Our aim is to tune the strain along a shortest lattice vector under uniaxial stress until the minimum direct gap of GaSe (single layer) equals 2.17 eV within 0.01 eV, with every step computed using LDA in CP2K. A run is possible at each of 0, +0.5, +1 and +1.5 %, and these are the only settings we can use.

At 0 %, the initial run gives a value of 2.22 eV.

With the first setting at the end of the range giving a value that is too high, there is only one direction left in which to look. The search therefore continues with +0.5 %, which yields 2.17 eV.

That is within the tolerance around the target of 2.17 eV, which brings the search to an end.